### Searching among crystals with the rock-salt structure that contain nitrogen for a chosen lattice parameter a

The target is a lattice parameter a of 4.44 Å, with a tolerance of 0.03 Å, and the candidates are 10 crystals with the rock-salt structure that contain nitrogen. Their lattice parameter a is calculated one by one with CHGNet 0.3.0 in the chgnet package.

The mean atomic mass of every candidate is already known and is listed in the following table.

| candidate | mean atomic mass (u) |
|---|---|
| LaN | 76.5 |
| VN | 32.5 |
| TaN | 97.5 |
| ScN | 29.5 |
| FeN | 34.9 |
| ZrN | 52.6 |
| NbN | 53.5 |
| AlN | 20.5 |
| InN | 64.4 |
| GaN | 41.9 |

Earlier results suggest a useful rule for crystals with the rock-salt structure that contain nitrogen: where the mean atomic mass is higher, the lattice parameter a is mostly larger as well. The search followed this rule in choosing candidates.

For AlN, the first candidate, the lattice parameter a is 4.06 Å. Since the result lies below the target, the next candidate should have a higher mean atomic mass. This is GaN, with 41.9 u, and its calculation gives 4.28 Å. The last two results define a straight line that reaches the target at a mean atomic mass of about 57.5 u. Of the candidates not yet calculated, NbN (53.5 u) is closest, and its result is 4.45 Å. This crystal is therefore the one that was sought, found after three runs.